The task is to find out at which thickness of a film with (11-20) faces the ionisation energy of Al2CS (R3m) equals 4.89 eV, within 0.01 eV, using calculations with PBE+D2 in Quantum ESPRESSO. A different method, PBE, was used earlier to relax the crystal structures. Only the settings 3.5, 6.9, 10.4 and 13.8 Å can be used for the runs, so we have to pick from this list.

Our first run is at 13.8 Å. It gives 4.74 eV. Here is what we know so far: the first run used the end of the range, and its value is too low. The remaining settings all lie on one side of it. Trying 10.4 Å next, we get 4.76 eV. The value moved towards the target but did not reach it, so we continue to 6.9 Å and get 4.84 eV. We moved in the right direction, but not far enough yet. The next run is at 3.5 Å, and it gives 4.89 eV. Good, that lies within the tolerance of the target value. The search ends here.